Selecting one of the crystals that contain barium by its c-axis lattice thermal conductivity at 300 K

We want a crystal among 15 crystals that contain barium whose c-axis lattice thermal conductivity at 300 K is 2.0 W/(m K) to within 0.2 W/(m K). Each candidate is calculated separately with PBEsol in VASP 6.6.1.

Each candidate's Debye temperature is already available from earlier calculations, as shown here.

| candidate | structure | elastic Debye temperature (K) |
|---|---|---|
| BaMg2As2 | P-3m1 | 318.2 |
| BaCd2As2 | P-3m1 | 234.8 |
| Ba2ZrTiO6 | P4mm | 537.9 |
| BaCaLi2Bi2 | P-3m1 | 227.5 |
| Ba2PCl | R-3m | 207.6 |
| Ba3SeS2 | P-3m1 | 238.2 |
| Ba2HfTiO6 | P4mm | 513.3 |
| BaMg2Bi2 | P-3m1 | 198.2 |
| BaLiAs | P-6m2 | 255.5 |
| Ba3HfSn2O9 | P-3m1 | 492.4 |
| BaS3 | P-42_1m | 289.5 |
| Ba2CuClO2 | R-3m | 210.6 |
| BaSb2O6 | P-31m | 362.2 |
| Ba2TiSnO6 | P4mm | 523.1 |
| Ba2AuClO2 | R-3m | 175.7 |

Earlier calculations on crystals that contain barium show Debye temperatures and c-axis lattice thermal conductivities at 300 K rising mostly together: a higher Debye temperature tends to come with a higher c-axis lattice thermal conductivity at 300 K. The search relies on this.

The first candidate is BaCd2As2, with a c-axis lattice thermal conductivity at 300 K of 2.4 W/(m K). To bring the value down, the next choice has a lower Debye temperature: BaMg2Bi2, with 198.2 K, giving 5.1 W/(m K). The result for BaMg2Bi2 moved away from the target, against the rule of thumb, so the Debye temperature is not all that counts. The search continues. To bring the value down, the next choice has a lower Debye temperature: Ba2AuClO2, with 175.7 K, giving 2.0 W/(m K). This crystal is the match, and the search concludes.